Looking among films that contain aluminium for a given electron affinity

The question is which of 11 films that contain aluminium has an electron affinity of 3.8 eV, within 0.1 eV. We calculate the electron affinity one candidate at a time, with revTPSS in VASP 6.6.1. Before these calculations, the structures had been relaxed with a different method, r2SCAN. Before choosing, we list the band gap of each candidate, which earlier calculations have already provided.

```
candidate         crystal structure                     film  band gap (eV)
AlSiP3(001)                    Pnma                   12.1 Å           0.57
AlGa4Sb5(100)                  Imm2                    8.7 Å           0.67
Sc3AlInN5(010)                 Imm2                    9.0 Å           0.97
AlAs(110)                         –  14 Å, As at the surface           0.90
Al3In2P5(11-20)                 R3m                    6.0 Å           0.68
Al7Sb2As5(110)                    –  14 Å, Sb at the surface           0.35
Al2GaAs2P(010)                 Imm2                    5.9 Å           0.52
Al2InSb2As(010)                  Cm                    8.7 Å           0.94
AlP(10-10)                 wurtzite                   10.0 Å           1.90
ScAl2InN4(11-20)               P3m1                    8.3 Å           1.54
Al2O3(001)                     C2/m                   10.9 Å           3.02
```

Earlier results for films that contain aluminium show that those with a larger band gap mostly have a smaller electron affinity, and this guides the choice.

The search begins with Al3In2P5(11-20), whose electron affinity turns out to be 4.9 eV.

The result exceeds the target. Next comes AlP(10-10), with a larger band gap of 1.90 eV, and it gives 3.8 eV.

This crystal satisfies the requirement, and we can stop after two runs.